The aim is to find, among 10 crystals that contain hafnium, one with a mean nearest-neighbour distance of 2.1740 Å, give or take 0.0200 Å. Candidates are calculated one by one with r2SCAN+D3(BJ)-ATM in the unnamed code. Already known for all candidates is the mean atomic mass, listed below.

| candidate | mean atomic mass (u) |
|---|---|
| HfO2 (P2_1/c) | 70 |
| Sr2HfSnO6 (Fm-3m) | 57 |
| Sr2HfSiO6 (Fm-3m) | 48 |
| Ba2HfTiO6 (Fm-3m) | 60 |
| Zr2HfTiO8 (I-4) | 45 |
| HfSi3O8 (P2/m) | 33 |
| SrCaHf2O6 (Cmmm) | 58 |
| HfSeS (P3m1) | 97 |
| Sr2HfGeO6 (Fm-3m) | 52 |
| MgHfSi2O7 (C2) | 34 |

In earlier results for crystals that contain hafnium, a larger mean nearest-neighbour distance mostly came with a higher mean atomic mass, so the mean atomic mass serves as a guide.

The search opens with Zr2HfTiO8, and the result is 1.9735 Å.

Below target. Next is SrCaHf2O6, chosen for its higher mean atomic mass (58 u), and it gives 2.1614 Å.

This is the crystal we were looking for, found after two runs.